The task is to find, among 13 crystals that contain sodium, a crystal whose band gap is 5.9 eV to within 0.2 eV. Each candidate is calculated in turn with HSE06@PBE, using GPAW 26.7.0. Before these calculations, all structures were relaxed with a different method, PBE. We can use the mean atomic mass, which is already known for all candidates, and which the table below lists.

| candidate | mean atomic mass (u) |
|---|---|
| RbNa3F4 (Cmmm) | 29 |
| Ba2NaLiSb2 (P-62m) | 91 |
| NaLaHf2O6 (I-42m) | 61 |
| Na2SeO (P-6m2) | 35 |
| Na2Sn2O3 (R-3m) | 47 |
| Na3YMgSe4 (P-43m) | 55 |
| NaLiP2F12 (R-3m) | 20 |
| NaLiMgC2O6 (R3) | 16 |
| NaLuO2 (I4_1/amd) | 57 |
| NaBiTeSe (R3m) | 110 |
| NaNb2HO6 (R3) | 31 |
| Na2SrSnO4 (P-6m2) | 40 |
| Na3TaNb2O9 (P-3m1) | 39 |

Among crystals that contain sodium, earlier results show that the band gap is mostly smaller when the mean atomic mass is higher, which gives us a sensible order in which to test the candidates.

As a first candidate we take NaLiP2F12, which gives 9.6 eV. Since we are above the target, the next candidate should have a higher mean atomic mass. We choose NaLuO2, whose mean atomic mass is 57 u, and get 6.0 eV. This matches the target of 5.9 eV, so the search stops after two runs.